This section looks for the strain along [001] under uniaxial stress at which the minimum direct gap of KLiTe (P4/nmm) comes to 2.610 eV (to within 0.006 eV). The calculations use LDA in VASP. Only the settings -1, 0, +1 and +2 % are available for calculation.

The search starts at 0 %. The result there is 2.574 eV. That is too low, and one run does not show which way to go, so a second run is made at +1 %. It gives 2.534 eV. A linear estimate from the last two runs puts the target at roughly -0.9 %. We therefore run at -1 %, the closest available setting, and obtain 2.613 eV. Since this is close enough to 2.610 eV, the search ends at this point.